We searched for the pressure that brings the mean nearest-neighbour distance of Y (hcp) to 3.4854 Å within 0.0090 Å, using PBE in Quantum ESPRESSO 7.5. We can run at 0, 2, 4 and 8 GPa and at no other setting.

The run at 0 GPa comes first and gives 3.5380 Å. The value so far is too high. Since pressure usually brings the atoms closer together, the next setting is 2 GPa, which gives 3.4865 Å. The target, 3.4854 Å, is met within tolerance, and the search ends.